We wish to determine the biaxial strain in the (100) plane for which BaHfFe2Si2 (P4mm) has a volume per atom of 20.0 Å³, allowing a tolerance of 0.1 Å³. Each trial is a calculation with PBE, carried out in CP2K. Calculations are available only at the following settings: -1.6, -0.8, 0, +0.8 and +1.6 %.

The calculation at +0.8 %, our starting point, gives 20.8 Å³. Because stretching a crystal usually gives it more volume, a result that is too high tells us on which side of the current setting to look. The next run uses 0 % and yields 20.5 Å³. From a linear estimate based on the last two runs, the target should be reached at about -1.33 %. The run at -1.6 %, the nearest possible setting, gives 20.0 Å³. The result is within the tolerance, so the target of 20.0 Å³ is met and no further runs are needed.